# On the biaxial strain in the (0001) plane required for a given in-plane stress of WN (WC type)

The task is to find the biaxial strain in the (0001) plane at which the in-plane stress of WN (WC type) reaches -8.927 GPa, within 2.000 GPa. This is answered by calculations with r2SCAN in VASP 6.6.1. Only the settings -3, -1.5, +1.5 and +3 % are available for the runs.

The initial calculation at -3 % yields -22.527 GPa.

The result so far is too low, and since more stretching needs more tensile stress, the setting +1.5 % is the appropriate next step. It gives 9.527 GPa.

The straight line through the two most recent results meets the target at roughly -1.1 %. At -1.5 %, the nearest setting available, the result is -9.912 GPa.

The target is thus met within the tolerance, and the search concludes after three runs.